We look for the biaxial strain in the (010) plane at which the mean nearest-neighbour distance of MgCd5S6 (Cm) reaches 2.469 Å within 0.001 Å, and answer this with r2SCAN+rVV10 calculations in the unnamed code. Calculations are possible at -3.6, -2.4, -1.2 and 0 % and at no intermediate or further settings.

We start at 0 % and obtain 2.494 Å. The current result is too high. It is known that stretching a crystal usually moves its atoms apart. The search accordingly steps to -1.2 %, where the value becomes 2.484 Å. The result approaches the target but does not reach it. A run further on, at -3.6 %, gives 2.469 Å. The result meets the target within the tolerance, and the search stops after three runs.